Which of the crystals that contain cobalt has the net spin moment per atom I was after

Which of 10 crystals that contain cobalt has a net spin moment per atom of 0.28 μB, within 0.03 μB? I worked through them one at a time with LDA calculations in SIESTA. All geometries had been relaxed with r2SCAN before I ran these calculations.

Here is the density of states near the Fermi level for each candidate, taken from earlier calculations:

| candidate | DOS within 0.2 eV of the Fermi level (states/eV per atom) |
|---|---|
| CoCu2PbSe4 (I-42m) | 0.699 |
| CoNi3 (P6_3/mmc) | 1.574 |
| CoCu3 (P6_3/mmc) | 1.176 |
| Sr2CoWO6 (I4/m) | 0.485 |
| HfCoCu2Se4 (I-42m) | 0.584 |
| Co6NiRu (Pmm2) | 1.213 |
| TiCoCu2Se4 (I-42m) | 0.691 |
| Al2CoRh (P4/mmm) | 0.417 |
| Co3C (R-3c) | 1.325 |
| CoRu7 (P-6m2) | 0.911 |

Earlier results for crystals that contain cobalt suggest that the net spin moment per atom is mostly larger when the density of states near the Fermi level is higher. That guided my choice.

I began with CoNi3. Its net spin moment per atom comes out at 0.91 μB.

Since the value is too high, the next choice is CoCu2PbSe4, whose density of states near the Fermi level is lower at 0.699 states/eV per atom. The result is 0.29 μB.

That matches 0.28 μB, so this is the crystal I was after, found in two runs.